### Setting the lattice parameter b of Cu2HgSnTe4 (Fmm2) by share of Cu replaced by Ag

Calculations with PBEsol in GPAW were run to find the share of Cu replaced by Ag that brings the lattice parameter b of Cu2HgSnTe4 (Fmm2) to 9.11 Å, within 0.02 Å. Calculations can only be run at 0, 25, 50, 75 and 100 %.

Starting at 0 %, the calculation yields 8.79 Å. Because the opening run already used the outermost setting and came out too low, the search could move in one direction only. The next run used 25 %, with the result 8.87 Å.

From a linear estimate through the last two runs, the target lies at about 100 %. The closest setting, 100 %, gives 9.10 Å. The target of 9.11 Å is met within the tolerance, and no further runs are needed.